This search looks for a volume per atom of 22.984 Å³, within 0.500 Å³, among 12 crystals that contain tin. Each candidate is calculated in turn, using r2SCAN in the unnamed code.

Candidates and their known mean atomic mass:

| candidate | mean atomic mass (u) |
|---|---|
| YPt2SnP (P4/nmm) | 125.75 |
| Cs2SnBr6 (Fm-3m) | 95.99 |
| Ge3SnC4 (R-3m) | 48.08 |
| InAuSn2 (P4/mmm) | 137.30 |
| Hf3Sn (Fm-3m) | 163.55 |
| MgAgSn (half-Heusler) | 83.63 |
| Ti12In2SiSn (P-6m2) | 59.43 |
| CuSnSb (Pmn2_1) | 101.34 |
| SnO2 (Pbcn) | 50.24 |
| Mg2GeSnN4 (Pc) | 37.00 |
| HfSi3Ge2Sn2O16 (Pmm2) | 37.56 |
| BaCe2SnO6 (R3) | 63.23 |

For crystals that contain tin, earlier results link the two properties. Those with a higher mean atomic mass mostly have a larger volume per atom. The next candidate is chosen on this basis.

Candidate 1 is Cs2SnBr6, with a result of 36.813 Å³.

The result is above the target. Next is Mg2GeSnN4, whose mean atomic mass is lower, at 37.00 u. It gives 12.819 Å³.

A linear estimate from the last two results gives a mean atomic mass of about 61.99 u. The closest remaining candidate is BaCe2SnO6, at 63.23 u. The result is 17.330 Å³.

Below the target, so we move to a higher mean atomic mass. MgAgSn has 83.63 u and gives 22.671 Å³.

This crystal is the match. The search took four runs.